**Selecting from crystals that contain hafnium by formation energy**

Target: a formation energy of -2.4360 eV/atom, within 0.0700 eV/atom, among 9 crystals that contain hafnium. Candidates are run one by one with MACE-MPA-0 in MACE.

The mean nearest-neighbour distance of each candidate, known from earlier calculations:

| candidate | structure | mean nearest-neighbour distance (Å) |
|---|---|---|
| HfNb | C2/m | 2.8559 |
| HfTiTa4Nb4C10 | P2/m | 2.2281 |
| Hf2TiN3 | Immm | 2.2183 |
| Hf2TiCo3SiGe2 | Pm | 2.4869 |
| ZrHfSi2 | Pm | 2.5778 |
| HfTi2Ta2N5 | R3m | 2.1725 |
| Mg2HfSn2O8 | C2/m | 2.0501 |
| Zr3HfO8 | R-3m | 2.2130 |
| Hf2TiC2N | P3m1 | 2.2360 |

Among crystals that contain hafnium, a larger mean nearest-neighbour distance has mostly gone with a higher formation energy in earlier results, and the choice follows this. Calculated first, HfTi2Ta2N5 has a formation energy of -1.4569 eV/atom. Too high. Next comes Mg2HfSn2O8, with a smaller mean nearest-neighbour distance of 2.0501 Å, giving -2.4597 eV/atom. With this result the search is complete: this crystal meets -2.4360 eV/atom.